### Finding the strain along [010] under uniaxial stress that gives SiGeO4 (Cmmm) a chosen density

The goal is to find the strain along [010] under uniaxial stress that gives SiGeO4 (Cmmm) a density of 5.20 g/cm³, within 0.01 g/cm³. Calculations with PET-MAD-S 1.6 in UPET 0.3.1 are used for this. The set of possible settings is 0, +1, +2 and +3 %, and no others can be run.

I started at 0 %. This gives 5.34 g/cm³. So far the result is too high. Since stretching a crystal usually lowers its density, the next setting should be +2 %. The run with +2 % gives 5.25 g/cm³. A straight line through the last two runs reaches the target at about +3.1 %. The nearest available setting is +3 %. It gives 5.20 g/cm³. This result is within the tolerance of the target. The search ends here.